Which of 13 crystals of space group P-6m2 that contain tin has a density of 10.27 g/cm³, within 0.30 g/cm³? The density is calculated with AM05 in VASP 6.6.1, one candidate at a time.

Already available for all candidates is the mean atomic mass:

| candidate | mean atomic mass (u) |
|---|---|
| Zr3Mn3Sn2 | 84 |
| Ge2Sn | 88 |
| Pt4GeSn | 162 |
| Ni3Cu3Sn2 | 76 |
| Cu3Ag3Sn2 | 94 |
| InAu2Sn | 157 |
| Cd3Sn3B2C2 | 74 |
| Ti3Mn3Sn2 | 68 |
| Pt2SnBi | 179 |
| CaLiSn | 55 |
| Sc3Mn3Sn2 | 67 |
| Ni3CuSn2 | 80 |
| Au2SnBi | 180 |

Guide: for crystals of space group P-6m2 that contain tin, earlier results show a higher density mostly where the mean atomic mass is higher. The first run, for Zr3Mn3Sn2, gives 7.61 g/cm³. Below the target, so a higher mean atomic mass is needed: Cu3Ag3Sn2, at 94 u, gives 9.68 g/cm³. Too low. Next is InAu2Sn, whose mean atomic mass is higher (157 u). Result: 11.86 g/cm³. Result: none found. The results so far and the search rule place the wanted mean atomic mass between 94 u and 157 u, but no untried candidate lies in that range. Closest: Cu3Ag3Sn2, with 9.68 g/cm³.